We search 17 crystals that contain lead for one with a Young's modulus of 76.4 GPa to within 8.0 GPa, running PET-MAD-S 1.6 calculations in UPET 0.3.1 one candidate at a time.

Earlier work has given us the mean nearest-neighbour distance for all candidates, shown in the following table.

| candidate | structure | mean nearest-neighbour distance (Å) |
|---|---|---|
| Ga2SnPbAs2P2 | Cm | 2.5448 |
| ZnCdSnPbAs4 | I-4 | 2.5446 |
| Cd2SnPb2Te5 | R3m | 3.1259 |
| Si3Pb3N8 | R-3m | 1.9218 |
| Pb12TeSeS10 | C2/m | 2.9918 |
| Pb5Te2S3 | R-3m | 3.0619 |
| SnPbB12 | P4/mmm | 1.8805 |
| KPbIBrCl | Pmmm | 3.1576 |
| Pb6TeSe2S3 | C2/m | 2.9343 |
| Pb3TeSeS | P3m1 | 3.0816 |
| PbSe | rock salt | 3.0934 |
| Sn2Pb2TeSeS2 | Pm | 2.8147 |
| SiGe2Pb | R3m | 2.4912 |
| SiGePb2O8 | C2/m | 1.8766 |
| Pb3SeS2 | P-3m1 | 3.0089 |
| Ge5Pb3 | P3m1 | 2.5929 |
| Si10Ge5Pb | P1 | 2.3835 |

Earlier results give us a hint for crystals that contain lead. Those whose mean nearest-neighbour distance is larger mostly have a Young's modulus that is lower, so we pick candidates with that in mind.

1. Our first calculation is for Cd2SnPb2Te5, and it gives a Young's modulus of 45.2 GPa.
2. Too low. We move to Pb6TeSe2S3, whose mean nearest-neighbour distance is smaller at 2.9343 Å, and get 55.6 GPa.
3. Drawing a straight line through the two latest results suggests a mean nearest-neighbour distance of about 2.5511 Å. The closest remaining candidate is Ga2SnPbAs2P2 (2.5448 Å), which gives 73.3 GPa.

That meets the target of 76.4 GPa, and this crystal is the one we were after.